I searched 11 crystals that contain sulfur for a density of 4.3 g/cm³ within 0.1 g/cm³. The density of each candidate was computed individually with RPBE+D3 in GPAW. The mean atomic mass of each candidate is already known and is listed below.

```
candidate    structure  mean atomic mass (u)
Cd4Te3S          P-43m                   108
Zn2SeS           P-4m2                    60
Cd2TeS           P-4m2                    96
Ga4TeSe2S         P3m1                    75
Ga2SeS           P-3m1                    63
Sb2Te2S            R3m                   106
Cd4TeS3          P-43m                    84
Bi2Te2S            R3m                   141
Mg2SeS           P-4m2                    40
Cd2SeS           P-4m2                    84
CdS        zinc blende                    72
```

Earlier results for crystals that contain sulfur show that those with a higher mean atomic mass mostly have a higher density, and I used this to guide the choice.

I began with Sb2Te2S, which gave 5.9 g/cm³.

The value was too high. Ga2SeS has a lower mean atomic mass (63 u) and gave 4.3 g/cm³.

That places the crystal within the tolerance, and the search among the candidates ended there.